**Locating a prescribed band gap within crystals of space group P-6m2 that contain tellurium**

There are 12 crystals of space group P-6m2 that contain tellurium to choose from. We look for one with a band gap of 1.335 eV, within 0.080 eV, calculating one candidate at a time with r2SCAN in VASP. The volume per atom of each candidate has been calculated before. The table that follows reports these results.

| candidate | volume per atom (Å³) |
|---|---|
| Sr3Te2Se | 35.668 |
| Cu2TeSe | 18.752 |
| La2HfTe2N2 | 23.289 |
| Y4P2Te3 | 30.944 |
| Y2Te2Se | 35.825 |
| Li6TeC | 15.301 |
| Mg4As2Te | 29.637 |
| La2BeSb2Te | 38.991 |
| Ca3Te2Se | 30.735 |
| Cd3Te2Se | 26.862 |
| Y2MgTe4 | 40.400 |
| Y2Te2O | 27.798 |

In earlier results for crystals of space group P-6m2 that contain tellurium, the volume per atom and the band gap mostly rise together, so a larger volume per atom points to a larger band gap. This rule informs the choice. For Y2Te2O, the first candidate, the calculation yields 0.877 eV. The next candidate, Y4P2Te3, has a larger volume per atom of 30.944 Å³, since the last result was too low. It gives 0.000 eV. With Y4P2Te3, the search moves away from the target. The volume per atom clearly does not account for everything. We proceed nonetheless. The next candidate, Y2MgTe4, has a larger volume per atom of 40.400 Å³, since the last result was too low. It gives 1.327 eV. This lies within the tolerance. This crystal is the one that was sought.